### Selecting one of the point defects in crystals that contain tungsten by its change in volume per atom

Among 12 point defects in crystals that contain tungsten, we look for one with a change in volume per atom of −0.731 % within 0.100 %. The change in volume per atom is calculated for one candidate at a time with PET-OMat-S+D3(BJ) in UPET. The table below gives the distance to the site's neighbours of each candidate. All values come from earlier calculations.

| candidate | crystal structure | defect | mean distance to neighbours (Å) |
|---|---|---|---|
| WMo3SeS7 | P3m1 | 11.1% Re | 2.3890 |
| W2Mo2TeSe7 | Cm | As-doped, cell of 48 atoms | 2.5726 |
| WMo3Se3S5 | Pm | Bi-doped, cell of 24 atoms | 2.8516 |
| W4Te2SeS5 | Cm | 25% Ta | 2.4781 |
| ZrWN2 | P-6 | Ti-doped, cell of 36 atoms | 2.0151 |
| WMoTe2S2 | P-6m2 | Nb-doped, cell of 24 atoms | 2.4868 |
| WSeS | P-6m2 | Br-doped, cell of 24 atoms | 2.5832 |
| WMoSe2S2 | P3m1 | I-doped, +1.5% biaxial strain in the (0001) plane, cell of 24 atoms | 2.7399 |
| WS2 | R3m | Cr-doped, cell of 48 atoms | 2.3167 |
| W3MoSe4S4 | P-6m2 | 25% P | 2.4282 |
| W2Mo2TeS7 | P3m1 | As-doped, cell of 36 atoms | 2.5687 |
| WMoSe4 | P-6m2 | 6.25% Cl | 2.4687 |

We rely on a trend found in earlier results for point defects in crystals that contain tungsten. A larger distance to the site's neighbours there mostly comes with a larger change in volume per atom. This trend informs which candidate to try.

The first candidate is Br-doped WSeS, with a change in volume per atom of −0.086 %. The result is above the target. A smaller distance to the site's neighbours is chosen next: WMoSe4 with 6.25% Cl, with 2.4687 Å, which gives −0.289 %. A straight line through the last two results puts the target at a distance to the site's neighbours of about 2.2194 Å. Of the remaining candidates, Cr-doped WS2 comes nearest, with 2.3167 Å. It gives −0.720 %. This crystal meets the target within the tolerance. The search is complete.